Which of 10 crystals that contain hafnium has an effective hole mass of 0.706 mₑ, within 0.050 mₑ? We answer this by calculating the effective hole mass of one candidate after another with SCAN in VASP 6.6.1. Values of minimum direct gap for all candidates, known from earlier calculations, are collected in the table below.

```
candidate,minimum direct gap (eV)
Hf4NiPt3Ge4 (R3m),1.50
HfO2 (Pca2_1),5.14
HfGeO3 (P4mm),2.71
HfSn3O8 (P-42m),2.44
Mg4HfSiO8 (F-43m),5.28
HfSi2SnO8 (Cmmm),3.62
KLaHf2O6 (Amm2),4.29
ZrHfO4 (R-3m),4.12
BaHfAs2O8 (P-3m1),4.55
HfSiO4 (Cmmm),2.43
```

The choice of candidates follows a trend from earlier results for crystals that contain hafnium: a larger minimum direct gap mostly comes with a larger effective hole mass. For KLaHf2O6, the first candidate, the effective hole mass comes out as 1.364 mₑ. This is above the target, so a crystal with a smaller minimum direct gap is next: HfGeO3, with 2.71 eV. It gives 0.734 mₑ. This matches the target of 0.706 mₑ, so the search ends with this crystal.